Search over 12 crystals that contain zirconium for a formation energy of -0.738 eV/atom, within 0.100 eV/atom. One r2SCAN calculation per candidate, run in VASP. The candidates and their volumes per atom, as found in earlier calculations, are as follows.

```
candidate,volume per atom (Å³)
Ba2ZrRuO6 (P4/mmm),13.94
ZrRuTe (half-Heusler),20.78
ScZr5GaTe2 (Amm2),21.83
ZrHfTiO6 (Imm2),10.31
PbZrO3 (Amm2),14.62
ZrRhAs (half-Heusler),18.68
ZrNb2GeO8 (I-42m),10.60
ZrHf2GeO8 (C2/m),11.71
ZrTe (WC type),24.27
ZrC (rock salt),13.09
ZrHf2CN2 (Pm),12.01
Zr2Hf3N5 (C2/m),11.73
```

Earlier results for crystals that contain zirconium show that those with a larger volume per atom mostly have a higher formation energy. This guides the choice of the next candidate.

Run 1, ZrRhAs: -1.163 eV/atom. Below target. Next is ScZr5GaTe2, with a larger volume per atom of 21.83 Å³: -0.741 eV/atom. The result is close enough to -0.738 eV/atom, and the search ends with this crystal.